The question was which of 12 crystals of 5 elements had a band gap of 3.87 eV, within 0.10 eV. It was answered by PBE+D3(BJ) calculations in Quantum ESPRESSO, one candidate after another. The structures used here had first been relaxed with PBEsol. The mean atomic mass of every candidate was already known and is listed below.

```
candidate              mean atomic mass (u)
Ga2In2BiSbP2 (P3m1)                      95
Cd2Hg8TeSeS8 (Pm)                       115
SiGe2As4CO2 (P1)                         52
MgGaInSnN4 (Pm)                          48
Cd2Hg2Te2SeS (Pmm2)                     124
KBaNaSnO4 (P-1)                          48
RbCdH2I3O (Cc)                           75
AlGaIn2As3P (Pmm2)                       73
KLaSiCO6 (Pmn2_1)                        31
Zn2Hg2Te2SeS (P3m1)                     112
Cs2GePbI2Br4 (I4/mmm)                   112
Cs4NaLiGa2Cl12 (R3m)                     56
```

Candidates were chosen using a trend seen in earlier results for crystals of 5 elements, where a higher mean atomic mass mostly came with a smaller band gap. The search began with Cs4NaLiGa2Cl12, whose band gap came out as 3.26 eV. The value fell short of the target, so the search moved to a lower mean atomic mass, taking KBaNaSnO4 (48 u). It gave 1.58 eV. Against expectation from the mean atomic mass, the result for KBaNaSnO4 moved away from the target. The search continued with other candidates. Being too low, this pointed to a crystal with a lower mean atomic mass. The choice was KLaSiCO6, with 31 u, and it gave 3.89 eV. With this, the crystal matching 3.87 eV had been found, after three runs.